### Finding the share of Ge replaced by Sn that gives GeO2 (rutile) a chosen volume per atom

The question is which share of Ge replaced by Sn brings the volume per atom of GeO2 (rutile) to 9.3 Å³, within 0.1 Å³. Runs with r2SCAN in the unnamed plane-wave code are used to find it. Runs could be carried out at 0, 25, 50, 75 and 100 % and at no other setting.

At 25 %, the result is 10.0 Å³. Since the value is too high and one run gives no direction, the next run is at 50 %. It yields 10.7 Å³. The change led away from the target. Reversing direction, the next run is at 0 %. It gives 9.3 Å³. The target was 9.3 Å³, and this result lies within the tolerance. The search therefore ends.